Our task concerns MgAl2H8 (single layer). We look for the biaxial strain in its plane at which its electron affinity is 3.292 eV, within 0.009 eV. The calculations use PBEsol and run in CP2K. Only the following settings can be chosen for a run: 0, +0.5, +1 and +1.5 %.

The first run is at 0 %. It gives 3.276 eV. A result that is too low at the outermost setting leaves only one direction open. The subsequent run therefore used +1 %, for which the value was 3.362 eV. Runs at 0 % and +1 % enclose the target. The next setting, +0.5 %, sits between them. It yields 3.320 eV. Between 0 % and +0.5 % there are no more settings to try. The target of 3.292 eV sits between their two results. Both results fall outside the tolerance. We report 0 % as the closest, with 3.276 eV. A straight line through both results meets the target near +0.18 %.